**Which of the crystals of four elements reaches the target effective electron mass**

The study searches 11 crystals of four elements for one with an effective electron mass of 0.374 mₑ, within 0.030 mₑ. We compute the effective electron mass for one candidate after another, using revPBE in GPAW 26.7.0. The structures come from a prior relaxation with r2SCAN. Each candidate already has a calculated band gap, shown in the table.

| candidate | band gap (eV) |
|---|---|
| GeSnTeSe (R3m) | 0.45 |
| Zn3HgTe3Se (Cm) | 0.45 |
| SrTl2PbI6 (C2/m) | 2.49 |
| MgCdSeS (Pmm2) | 1.73 |
| Y3BiSe2O4 (Amm2) | 1.79 |
| Tl6SiGeF14 (Cmmm) | 3.59 |
| Zn3HgTe2Se2 (Cm) | 0.38 |
| Zn3HgTeSe3 (Cm) | 0.54 |
| ZrHf2GeO8 (Pmm2) | 4.05 |
| MgPbSeS (Pmm2) | 0.90 |
| ZrTi2GeO8 (Pm) | 3.00 |

The choice follows a trend in earlier results for crystals of four elements: a larger band gap usually comes with a larger effective electron mass.

1. We begin with Tl6SiGeF14, which gives 0.486 mₑ.
2. Since the value lies above the target, we choose a smaller band gap and calculate SrTl2PbI6 (2.49 eV), which gives 0.390 mₑ.

With this result the search finds its crystal and stops after two runs.